## Setting the mean nearest-neighbour distance of MgTaNbO6 (P-42_1m) by means of the strain along [001] under uniaxial stress

The question here is at which strain along [001] under uniaxial stress the mean nearest-neighbour distance of MgTaNbO6 (P-42_1m) reaches 1.9999 Å, within 0.0006 Å. I answered it with MACE-MPA-0 calculations in MACE 0.3.16. Only a fixed set of settings could be run, namely -2.4, -1.6, -0.8 and 0 %.

The starting point was 0 %, where the value came out as 2.0077 Å.

It is known that stretching a crystal usually moves its atoms apart. Because the current value was too high, this pointed to −1.6 % as the next setting, and the run there gave 2.0001 Å. The result meets the target of 1.9999 Å within the tolerance, which ended the search after two runs.